Which biaxial strain in the (001) plane gives Cu3AuSn4 (P2/m) a volume per atom of 20.58 Å³, within 0.02 Å³? This is found by calculation, with MACE-MPA-0 in MACE 0.3.16. The available settings are 0, +0.5, +1 and +1.5 %, and no others.

The search begins at 0 %, which gives 20.55 Å³.

The value so far is too low. Since stretching a crystal usually gives it more volume, the next setting is +0.5 %, on the side this points to. It gives 20.63 Å³. No setting meets the tolerance. The target of 20.58 Å³ lies between the results for 0 % and +0.5 %, which are neighbouring settings, but neither is close enough. The nearer is 0 %, at 20.55 Å³. A straight line between the two results reaches 20.58 Å³ at about +0.19 %.